**Progress on screening crystals that contain germanium by band gap**

Among 12 crystals that contain germanium, we are looking for a band gap of 0.9 eV, within 0.2 eV, calculating one candidate after another with B3LYP in VASP. The crystal structures were relaxed beforehand with PBE.

Below is the mean atomic mass for every candidate, known before the search starts.

| candidate | mean atomic mass (u) |
|---|---|
| Si2GeSnO8 (Pm) | 31 |
| Sc2GeTe4 (Cccm) | 96 |
| HfTiGe2O8 (Immm) | 42 |
| Ge5C3 (P-43m) | 50 |
| SiGe (P6_3mc) | 50 |
| SiGeSn (Cm) | 73 |
| Cd2GeSnO6 (R3) | 51 |
| Ca9GeSn2O3 (P-3m1) | 48 |
| GeO2 (Pbcn) | 35 |
| ZrSiGeO6 (P2) | 32 |
| HfGeO3 (cubic perovskite) | 60 |
| LaTaGe2O8 (I-4m2) | 49 |

Earlier results for crystals that contain germanium show that those with a higher mean atomic mass mostly have a smaller band gap. We use this to guide the choice. The first candidate is HfGeO3, and it gives 2.9 eV. The result is above the target, so the next pick has a higher mean atomic mass. That is SiGeSn, with 73 u, and it gives 0.9 eV. This crystal meets the target of 0.9 eV, which completes the search.